For a set of 10 crystals of four elements, the task is to find one with a mean nearest-neighbour distance of 2.6956 Å, within 0.0300 Å. Candidates are calculated one by one with PBE+D3(BJ) in VASP.

Below, the table lists the mean atomic mass of each candidate, which is already known.

| candidate | structure | mean atomic mass (u) |
|---|---|---|
| NbWSeS3 | P3m1 | 75 |
| GaB3AsN3 | Cm | 27 |
| MgZnI2Br2 | Pmm2 | 84 |
| In4TeSe2S | R3m | 97 |
| AsPN2Cl4 | Cm | 34 |
| AlIn3Sb3As | Pm | 101 |
| Sb4Te3Se2S | Cm | 106 |
| NbVW2S8 | Pmm2 | 64 |
| NaLuH2F2 | R3m | 40 |
| ScInGeS | P3m1 | 66 |

For crystals of four elements, earlier results show that a higher mean atomic mass mostly goes with a larger mean nearest-neighbour distance, and the choice of candidates followed this trend.

For the first candidate, ScInGeS, the result is 2.5919 Å. Since the value is too low, the next candidate is MgZnI2Br2, with a higher mean atomic mass of 84 u. Its result is 2.5559 Å. The result of MgZnI2Br2 goes against the rule of thumb and lies further from the target, so the mean atomic mass does not explain everything. The search continues. Since the value is too low, the next candidate is In4TeSe2S, with a higher mean atomic mass of 97 u. Its result is 2.6812 Å. The calculation for In4TeSe2S gives 2.6812 Å, which meets the target of 2.6956 Å. In total, three runs were needed.